InTe (I4/mcm): adjusting strain along [001] under uniaxial stress to reach a target mean nearest-neighbour distance

The aim is to find the strain along [001] under uniaxial stress at which InTe (I4/mcm) has a mean nearest-neighbour distance of 3.0875 Å, to within 0.0010 Å. The runs use BEEF-vdW in VASP. The settings available for the runs are 0, +0.8, +1.6 and +2.4 %, and no others.

We start at +2.4 % and get 3.0970 Å. So far the result is too high. We know that stretching a crystal usually moves its atoms apart, so the next run uses +1.6 %. It gives 3.0936 Å. The linear estimate from the last two runs puts the target near +0.16 %. We run at 0 %, the closest setting available, and get 3.0777 Å. Following a straight line through the two latest results, the target should lie near +0.99 %. The run at +0.8 %, the nearest setting, gives 3.0875 Å. This is within the tolerance, so the search ends here.